At which strain along [001] under uniaxial stress does the volume per atom of ZnSn3O4 (I4mm) reach 16.548 Å³, within 0.030 Å³? Calculations with r2SCAN+D3(BJ) in the unnamed code are used to answer this question. Within this study, a crystal can be computed at -2, -1, 0, +1 and +2 % only.

Starting at 0 % gives a value of 16.714 Å³.

It is well established that stretching a crystal usually gives it more volume. As the current result was too high, the setting −2 % was the sensible next choice, and it returned 16.413 Å³.

The two latest results, joined by a straight line, suggest about −1.1 %. At −1 %, the closest available value, the calculation gives 16.562 Å³.

This meets the target within the tolerance, and three runs were needed in all.

Taken together, the runs described above are set out in the table that follows, in chronological order.

<table>
<tr><th>strain (%)</th><th>volume per atom (Å³)</th></tr>
<tr><td>0</td><td>16.714</td></tr>
<tr><td>−2</td><td>16.413</td></tr>
<tr><td>−1</td><td>16.562</td></tr>
</table>